Finding the biaxial strain in the (0001) plane that gives Pt (hcp) the wanted Fermi velocity

At which biaxial strain in the (0001) plane does Pt (hcp) have a Fermi velocity of 3.4 ×10⁵ m/s? We accept a deviation of 0.1 ×10⁵ m/s. The calculations use PBEsol in VASP 6.6.1. You can run the calculation at 0, +1.5, +3 and +4.5 %, but at no other setting.

We start at 0 %. The result is 3.7 ×10⁵ m/s. The first run used the setting at one end of the range, and its value is too high. Only settings on one side are left. The next run uses +1.5 %. It gives 3.4 ×10⁵ m/s. The result is within the tolerance. The search is done.